**Finding the share of K replaced by Rb at which K3Cr2AgO8 (P-3m1) attains a chosen band gap**

The aim here is to find at which share of K replaced by Rb the band gap of K3Cr2AgO8 (P-3m1) comes to 2.346 eV, within 0.007 eV. I answer this with vdW-DF-cx calculations in SIESTA. Calculations can be carried out only at the following settings: 0, 33.3, 66.7 and 100 %.

I started the search at 66.7 %, which gave 2.451 eV. The result is too high, but one point cannot show the direction of change, so I added a run at 100 %. This gave 2.465 eV. This step went the wrong way, so the next run used 33.3 %, on the opposite side. It gave 2.344 eV. The result agrees with the target within the tolerance, and the search was complete after three runs. Interpolating between the runs, exactly 2.346 eV would be reached at about 33.9 %.